Among 14 oxygen vacancies, one with a defect formation energy of 5.80 eV, within 0.10 eV, was sought. The defect formation energy was calculated for one candidate at a time with VASP 6.6.1 at the PBE level. The table below gives the maximum shift of a host atom of each candidate, as obtained in earlier calculations.

| candidate | crystal structure | defect | max. shift of a host atom (Å) |
|---|---|---|---|
| Si2GeO6 | C2 | O vacancy (site 2 of 3), cell of 35 atoms | 0.6 |
| CaLaAlO4 | I4mm | O vacancy (next to 2 Al), cell of 34 atoms | 0.1 |
| MgZn5O6 | R3 | O vacancy (site 1 of 4), cell of 23 atoms | 0.3 |
| Mg2TiSiO6 | Cm | O vacancy (next to 1 Si), cell of 29 atoms | 0.3 |
| Mg5ZnO6 | P-6m2 | O vacancy (site 2 of 4), cell of 35 atoms | 0.1 |
| HfO2 | I4_1/amd | O vacancy, cell of 29 atoms | 0.0 |
| Mg3ZnO4 | Cmmm | O vacancy (next to 4 Mg and 2 Zn), cell of 31 atoms | 0.3 |
| BaZrO3 | P4/mmm | O vacancy (site 2 of 2), +1.5% biaxial strain in the (001) plane, cell of 29 atoms | 0.1 |
| Ta3NbO10 | Pm | O vacancy (site 2 of 10), cell of 27 atoms | 0.3 |
| KTaO3 | P4/mmm | O vacancy (site 1 of 2), −1% biaxial strain in the (001) plane, cell of 29 atoms | 0.1 |
| SiGeO4 | Pc | O vacancy (site 1 of 4), cell of 23 atoms | 0.7 |
| Hf2SiSnO8 | Cmm2 | O vacancy (site 4 of 4), cell of 23 atoms | 0.4 |
| Hf2SiGeO8 | I-4 | O vacancy (next to 1 Si), cell of 23 atoms | 0.2 |
| Ir2RuWO8 | Cmmm | O vacancy (next to 2 Ir and 1 Ru), cell of 23 atoms | 0.1 |

In earlier results for oxygen vacancies, candidates with a larger maximum shift of a host atom mostly showed a lower defect formation energy. The search is directed accordingly.

1. The first candidate was the O vacancy in HfO2, for which a defect formation energy of 6.66 eV was obtained.
2. A result above the target was obtained, so the O vacancy in CaLaAlO4 was selected, having a larger maximum shift of a host atom of 0.1 Å. The calculation gave 6.14 eV.
3. A linear estimate from the last two results indicated a maximum shift of a host atom of about 0.2 Å. The nearest remaining candidate, the O vacancy in Hf2SiGeO8 (0.2 Å), yielded 5.75 eV.

The target of 5.80 eV is thus met within the tolerance, and the search is concluded after three runs.